Which of these 11 crystals that contain scandium reaches a volume per atom of 13.0 Å³ (within 0.3 Å³)? We check one candidate after another with PET-OMat-S calculations in UPET.

The mean atomic mass is already known for every candidate, as listed below.

```
candidate,structure,mean atomic mass (u)
Sc3InN,Pm-3m,52.74
YScInN3,Imm2,48.45
Sc2GeTe2Se2,I-4m2,82.24
Sc5GaN6,P-62m,31.55
Sc6InSnC2,Fm-3m,52.73
YSc2AlInN5,Imm2,39.07
ScTaC2,P6_3/mmc,62.48
Sc3Al3Ga2N8,Pm,29.21
ScAl3C3,P6_3/mmc,23.13
YSc3GaN5,Cm,36.35
Sc2FeBiO6,R3,45.07
```

To choose among the candidates, we lean on earlier results for crystals that contain scandium. In those, a higher mean atomic mass mostly came with a larger volume per atom. Starting with Sc2FeBiO6, we get 12.5 Å³. Since that falls short, we go for a higher mean atomic mass. YScInN3, with a mean atomic mass of 48.45 u, gives 13.1 Å³. This crystal meets the target of 13.0 Å³ within the tolerance, and the search ends.